Among 14 crystals of space group P6_3/mmc, a crystal with an elastic constant C33 of 103 GPa, within 10 GPa, is sought. Candidates are calculated one after the other with LDA in GPAW 26.7.0.

Earlier calculations provide the volume per atom of every candidate, as shown below.

```
candidate  volume per atom (Å³)
MoS2                      16.90
Al                        15.91
BaAgAs                    25.98
BaLiBi                    31.18
WSe2                      19.47
SrAgAs                    23.23
TaBeSi                    12.35
TiBeSi                    12.09
Li3As                     15.17
BP                        15.40
NaAuSe                    21.52
WS2                       17.10
BaLiAs                    25.70
KNbO2                     11.94
```

For crystals of space group P6_3/mmc, it is known from earlier results that a larger volume per atom mostly goes with a lower elastic constant C33. Candidates are chosen with this in mind.

A first calculation was made for BaAgAs, giving 72 GPa. Since the result was too low, SrAgAs was chosen next for its smaller volume per atom of 23.23 Å³. A value of 73 GPa was obtained. The value is too low. The search moves to a smaller volume per atom. For NaAuSe, with 21.52 Å³, the result is 33 GPa. Contrary to the rule of thumb, NaAuSe gave a value further from the target, which shows that the volume per atom does not decide the matter alone. The search was then continued. To bring the result up, a candidate with a smaller volume per atom is needed. The next calculation is for WS2, with a volume per atom of 17.10 Å³, and gives 54 GPa. To bring the result up, a candidate with a smaller volume per atom is needed. The next calculation is for Li3As, with a volume per atom of 15.17 Å³, and gives 102 GPa. With this result, the crystal sought is identified, and the search is stopped.